Search over pressure for a target band gap of TiO2 (P4_2/nmc)

At which pressure does the band gap of TiO2 (P4_2/nmc) come to 2.354 eV? The tolerance is 0.005 eV. Runs are done with PBE in SIESTA. The available settings are 0, 4, 8 and 16 GPa. No others can be run.

At 4 GPa, the first calculation gives 2.413 eV.
This is too high. One run does not show which way to go, so a second run is made at 0 GPa. It gives 2.464 eV.
By a straight line through the last two results, the target lies near 8.6 GPa. 8 GPa is the closest setting available. It yields 2.383 eV.
The last step went the right way but not far enough. The next run is at 16 GPa. It gives 2.356 eV.
This lies within the tolerance. The search ends.